### Searching crystals of space group P2/m for a wanted minimum direct gap

I looked for a minimum direct gap of 1.74 eV, within 0.05 eV, among 10 crystals of space group P2/m. Each candidate was calculated in turn, using PBEsol in VASP. Earlier calculations give the mean nearest-neighbour distance for each candidate:

| candidate | mean nearest-neighbour distance (Å) |
|---|---|
| NaScZn4N4 | 2.07 |
| HfZn4SnO8 | 1.96 |
| SiGe2SnO8 | 1.87 |
| HfSn3O8 | 2.07 |
| CaScBiTe2Se2 | 2.81 |
| HfGe3O8 | 1.92 |
| HfSi3O8 | 1.82 |
| RbMg4ScAs4 | 2.69 |
| Bi4S3O3 | 2.48 |
| TlCu7O4 | 1.90 |

Among crystals of space group P2/m, a larger mean nearest-neighbour distance mostly goes with a smaller minimum direct gap. That guides the choice here.

The first candidate was RbMg4ScAs4. Its minimum direct gap came out at 0.52 eV. The value was too low, so the next candidate needed a smaller mean nearest-neighbour distance. SiGe2SnO8 has 1.87 Å. Its result was 1.72 eV. That matches 1.74 eV within the tolerance. This is the one. It took two runs.